# A target defect formation energy among point defects in crystals that contain indium

We searched 13 point defects in crystals that contain indium for one with a defect formation energy of 4.9 eV, within 0.3 eV, computing the defect formation energy of each candidate in turn with SevenNet-0 in SevenNet. From earlier calculations, the candidates have the following values of outward shift of the neighbours.

```
candidate   crystal structure                                                                             defect  mean outward shift of neighbours (Å)
InCuO2               P6_3/mmc                                                       In vacancy, cell of 31 atoms                                  0.21
GaInCu2O4                C2/m                                                       Ga vacancy, cell of 31 atoms                                  0.36
AlIn2As3                I-4m2                                                       In vacancy, cell of 29 atoms                                 −0.34
Sc3GaIn3N7                R3m                                         In vacancy (site 1 of 3), cell of 41 atoms                                  0.17
Ga3InO6                    R3                                         Ga vacancy (site 2 of 3), cell of 39 atoms                                  0.18
Zr2Al3In3               P-4m2                  In-on-Al antisite (next to 4 Al, 4 In and 4 Zr), cell of 32 atoms                                  0.07
Al2GaIn3N6               P3m1                                  Al-on-In antisite (site 3 of 3), cell of 36 atoms                                 −0.22
Sc2AlInO6                  R3                                                       In vacancy, cell of 39 atoms                                  0.14
AlIn2P3                  P3m1                                P vacancy (next to 3 Al and 1 In), cell of 23 atoms                                 −0.21
YSc3InN5                   Cm                                         Sc vacancy (site 3 of 3), cell of 29 atoms                                  0.18
GaInO3               P6_3/mmc                                                In-on-Ga antisite, cell of 30 atoms                                  0.14
ScIn3N4                P4/mmm  In vacancy (site 2 of 2), −3% biaxial strain in the (001) plane, cell of 31 atoms                                  0.09
In4As3P                 P-43m                                                        P vacancy, cell of 31 atoms                                 −0.40
```

Earlier results for point defects in crystals that contain indium show that those with a larger outward shift of the neighbours mostly have a higher defect formation energy, which guides the choice among these candidates. For the In-on-Ga antisite in GaInO3, the first candidate, the defect formation energy is 1.1 eV. The value is below the target, and the next candidate therefore has a larger outward shift of the neighbours. For the Ga vacancy in GaInCu2O4, with 0.36 Å, the result is 4.9 eV. That is close enough to the target, 4.9 eV, and the search ends with this crystal after two runs.